### Finding the share of Se replaced by S that gives TaMoSe4 (single layer) a chosen lattice parameter b

The aim is to find the share of Se replaced by S at which TaMoSe4 (single layer) has a lattice parameter b of 5.6571 Å, within 0.0100 Å. The runs were made with PBEsol in GPAW. Only the settings 0, 25, 50, 75 and 100 % are available for runs.

At 50 %, the first run yields 5.7009 Å. The value is above the target, and a single run does not show which way to go. A second run at 0 % gives 5.8105 Å. A linear estimate from the last two results places the target near 70 %, so the next run is at 75 %, the closest setting. It gives 5.6551 Å. This is within the tolerance of the target, so the search ends after three runs.

The table below lists every run described above, in the order in which it was made.

| share replaced (%) | b (Å) |
|---|---|
| 50 | 5.7009 |
| 0 | 5.8105 |
| 75 | 5.6551 |